# Finding the strain along [100] under uniaxial stress that gives AlInAsP (Pmm2) a target transverse strain

For AlInAsP (Pmm2), I need the strain along [100] under uniaxial stress that brings the transverse strain to 0.3 %, within 0.1 %. The runs use PET-MAD-S 1.6 in UPET 0.3.1. I can only run the calculation at -2, -1, +1 and +2 %.

First run, at +2 %: -0.5 %. Current result: too low. Because a crystal that is stretched in one direction usually shrinks across it, the next setting is +1 %. It gives -0.2 %. Drawing a straight line through the last two results, I expect the target at about -0.7 %. At -1 %, the nearest setting, the result is 0.3 %. That meets the target of 0.3 %, and I end the search.